I now ask what biaxial strain in the (110) plane brings the mean nearest-neighbour distance of La4Rh3 (I-43d) to 2.8620 Å, allowing a tolerance of 0.0007 Å. To find out, I carried out a series of MACE-MPA-0 calculations in MACE. The available data are limited to the settings 0, +0.5, +1 and +1.5 %.

I started the search at +1 %, where the value comes out as 2.8520 Å. The value is below the target, and a single run does not show which way to go. A second calculation at +0.5 % gives 2.8568 Å.

A linear estimate from the last two results places the target near -0.04 %. I therefore ran at 0 %, the closest setting available, which gives 2.8620 Å. This meets the target of 2.8620 Å within the tolerance, which concludes the search.